### Search for a target mean nearest-neighbour distance among crystals of three elements

Calculations with SCAN in VASP are used to find, among 12 crystals of three elements, one whose mean nearest-neighbour distance equals 2.9776 Å within 0.0300 Å. One candidate is calculated at a time.

The candidates and their known mean atomic mass are as follows.

| candidate | mean atomic mass (u) |
|---|---|
| Hf3Ti4N7 (R-3m) | 59 |
| AgReS4 (I4_1/amd) | 70 |
| Rb2ZrCl6 (Fm-3m) | 53 |
| Li2GdIn (Heusler) | 71 |
| KNbS3 (cubic perovskite) | 46 |
| Mg3HgO4 (Cmmm) | 42 |
| Sr4Sb2O (I4/mmm) | 87 |
| Zr3CN2 (P-3m1) | 52 |
| MgZnTe2 (P-4m2) | 86 |
| SnPb3Se4 (Cmmm) | 132 |
| MgSnN2 (R3m) | 43 |
| BaTiO3 (cubic perovskite) | 47 |

The choice of candidate is guided by earlier results for crystals of three elements: where the mean atomic mass is higher, the mean nearest-neighbour distance is mostly larger as well. For Rb2ZrCl6, the first crystal calculated, the mean nearest-neighbour distance is 2.7161 Å. Since the result is below target, Li2GdIn is chosen for its higher mean atomic mass of 71 u. It gives 2.9635 Å. This crystal is the one that was sought, and the search ends here.